# Tuning the density of TaNbVN3 (P3m1) by strain along [0001] under uniaxial stress

Question: at which strain along [0001] under uniaxial stress does the density of TaNbVN3 (P3m1) come to 9.699 g/cm³, within 0.010 g/cm³? I answer it with PET-OMat-S calculations in UPET. I have no settings other than -1.5, 0, +1.5 and +3 % to work with.

At +1.5 % the result is 9.786 g/cm³. I need to correct a value that is too high. Given that stretching a crystal usually lowers its density, the setting to try is +3 %. It yields 9.697 g/cm³. This is close enough to 9.699 g/cm³. The search ends after two runs. By interpolation, I estimate 9.699 g/cm³ at about +2.97 %.